At which biaxial strain in the (001) plane does the density of states near the Fermi level of MnFe2Co (P2/m) reach 0.593 states/eV per atom, within 0.005 states/eV per atom? Calculations with r2SCAN in the unnamed plane-wave code answer this. The geometries come from an earlier relaxation with PBE. Calculations are available only at -2, -1, 0, +1 and +2 %.

The first run is made at 0 %. The result is 0.559 states/eV per atom. The value is below the target. The direction is not yet known, so a second run follows at +1 %. The result is 0.543 states/eV per atom. A linear estimate from the last two runs puts the target near -2.1 %. The closest setting is -2 %, which gives 0.648 states/eV per atom. Since the target lies between the values at -2 % and 0 %, the next setting is -1 %. It yields 0.592 states/eV per atom. The value is within the tolerance of the target, so the search stopped.

The runs are collected in the table below. They are listed in the order in which they were carried out.

| strain (%) | DOS within 0.2 eV of the Fermi level (states/eV per atom) |
|---|---|
| 0 | 0.559 |
| 1 | 0.543 |
| -2 | 0.648 |
| -1 | 0.592 |